# A search among crystals of space group Pmn2_1 for a given minimum optical phonon frequency

The target is a minimum optical phonon frequency of 144.8 cm⁻¹, within 4.0 cm⁻¹, among 11 crystals of space group Pmn2_1. We evaluate the candidates singly with PET-OMAD-S in UPET. The following table collects the bulk modulus of the candidates, taken from earlier calculations.

| candidate | bulk modulus (GPa) |
|---|---|
| HfPtSi2 | 174.8 |
| Si2Ge3Sn | 65.2 |
| Zn2GaAgS4 | 72.7 |
| MgPb2S3 | 41.0 |
| TiNbN | 196.7 |
| WBiP | 115.7 |
| MgHg2S3 | 56.8 |
| InPt2Sb | 133.0 |
| HfNbB2 | 204.3 |
| TiPdSi2 | 157.2 |
| InHO2 | 129.8 |

The choice follows a trend in earlier results for crystals of space group Pmn2_1: a higher bulk modulus usually comes with a higher minimum optical phonon frequency.

The first candidate is InHO2, and its minimum optical phonon frequency comes out as 101.2 cm⁻¹. Since the value lies below the target, we choose a higher bulk modulus and calculate TiNbN (196.7 GPa), which gives 128.7 cm⁻¹. Too low. The next candidate, HfNbB2, has a higher bulk modulus (204.3 GPa) and yields 145.9 cm⁻¹. This crystal is the one the search looks for, so it ends here.